Aim: to find the pressure at which the lattice parameter c of MnB2 (P6/mmm) reaches 2.81 Å, within 0.01 Å. Method: PET-OMat-S calculations in UPET 0.3.1. Only the settings 0, 5, 10, 15 and 20 GPa are available for the calculations.

Run 1, at 5 GPa, gives 2.87 Å.

At this stage the result is too high, and pressure usually shortens the lattice parameters. Setting 15 GPa is therefore run next. It gives 2.81 Å.

The result agrees with the target of 2.81 Å to within the tolerance, so the search is complete after two runs.